We now ask which of 10 crystals of the NiAs type has a volume per atom of 22.26 Å³, within 0.50 Å³, calculating the volume per atom for one candidate at a time with MACE-MPA-0 in MACE.

The mean atomic mass of each candidate is known beforehand and is listed below.

| candidate | mean atomic mass (u) |
|---|---|
| HgS | 116.33 |
| CoS | 45.50 |
| CrAs | 63.46 |
| GaN | 41.87 |
| GaP | 50.35 |
| PtPb | 201.14 |
| CuSe | 71.26 |
| VN | 32.47 |
| GaAs | 72.32 |
| NiBi | 133.84 |

Earlier results for crystals of the NiAs type show that those with a higher mean atomic mass mostly have a larger volume per atom, and this guides our choice among the candidates.

Our first choice is GaAs, for which we obtain 19.50 Å³.

To raise the result, a candidate with a higher mean atomic mass is selected: HgS (116.33 u), giving 22.04 Å³.

This crystal thus meets the target of 22.26 Å³ within the tolerance, and the search is complete after two runs.